The share of Sr replaced by Ba at which the linear thermal expansion coefficient at 300 K of SrAlSiH (P3m1) attains 11.68 ×10⁻⁶/K, to within 0.10 ×10⁻⁶/K, is to be determined. For this purpose, calculations are carried out with PBEsol using Quantum ESPRESSO 7.5. The settings open to calculation are restricted to 0, 33.3, 66.7 and 100 %.

A first calculation is made at 66.7 %, giving 11.95 ×10⁻⁶/K. The value obtained is too high. To establish which way to go, a further run is carried out at 33.3 %, which yields 12.45 ×10⁻⁶/K. A straight line through the last two runs reaches the target at about 85 %. The nearest available setting is 100 %, which gives 11.45 ×10⁻⁶/K. Between 66.7 % and 100 %, which are adjacent among the available settings, the result passes through the target of 11.68 ×10⁻⁶/K. Neither setting, however, gives a value within the tolerance. The nearest value, 11.45 ×10⁻⁶/K, is found at 100 %, and a straight line between the two results meets the target at about 85 %.